Search over strain along [100] under uniaxial stress for Al2CoRh (P4/mmm). Target volume per atom: 12.770 Å³ ± 0.010 Å³. Method RPBE, program SIESTA 5.4.2. The available settings are -1.5, -0.75, 0, +0.75 and +1.5 %, and no others can be run.

The starting run, at 0 %, yields 12.870 Å³. Current result: too high. Because stretching a crystal usually gives it more volume, −0.75 % is the setting to try next. The run gives 12.819 Å³.

A straight line through the last two runs reaches the target near −1.47 %. Nearest available setting −1.5 % gives 12.775 Å³. This result is close enough to 12.770 Å³, and the search ends.